Using the strain along [100] under uniaxial stress to reach a target volume per atom for AlGa2SbAs2 (Pmn2_1)

The task: find the strain along [100] under uniaxial stress at which AlGa2SbAs2 (Pmn2_1) has a volume per atom of 24.30 Å³, give or take 0.01 Å³. Calculations with PET-OMAD-S, run in UPET, will answer it. Keep in mind that runs can only be done at the following settings: -2.25, -1.5, -0.75 and 0 %.

The first calculation, at 0 %, gives 24.59 Å³. So far the value is too high. Since stretching a crystal usually gives it more volume, the next setting should lie on the side this points to, so we try -1.5 %. It gives 24.40 Å³. Using a straight line through the two latest results, the estimate is about -2.29 %. The closest setting we can use is -2.25 %, and it yields 24.30 Å³. Here the result matches the target of 24.30 Å³ within the tolerance, and the search ends.

To keep track of what we did, the next table gathers each run in the order it was made.

```
strain (%)	volume per atom (Å³)
0	24.59
-1.5	24.40
-2.25	24.30
```